**Setting the in-plane stress of ZrTiW2Si4 (Pm) through the biaxial strain in the (001) plane**

For ZrTiW2Si4 (Pm), the biaxial strain in the (001) plane is sought at which the in-plane stress comes to 2.02 GPa within 0.40 GPa. The runs use PBE in VASP 6.6.1. Calculations are available only at the following settings: -1.5, -0.75, +0.75 and +1.5 %.

The search begins at +1.5 %, with a result of 4.37 GPa. Because more stretching needs more tensile stress and the value so far is too high, -0.75 % is the setting to try next. It gives -2.31 GPa. A linear estimate from the last two runs points to about +0.71 %. The closest setting available is +0.75 %, which gives 2.24 GPa. The result meets the target of 2.02 GPa within the tolerance, so no further run is needed. The search took three runs.